The aim was a band gap of 1.379 eV for CdZnS2 (P3m1), with a tolerance of 0.006 eV, reached by varying the strain along [1-100] under uniaxial stress. All runs were done in VASP 6.6.1 at the PBEsol+U level. Structural relaxation had been done beforehand with PBEsol. Runs were available for -3.6, -2.4, -1.2 and 0 %, and only for these.

At 0 %, the starting point, the result was 1.496 eV.

The value from the first run was too high. That run had used an extreme setting, so all remaining settings lay on one side of it, and -2.4 % came next, giving 1.417 eV.

A straight line through the last two runs reached the target at about -3.6 %. The nearest available setting was -3.6 %, which gave 1.376 eV.

This was within the tolerance, and the search ended after three runs.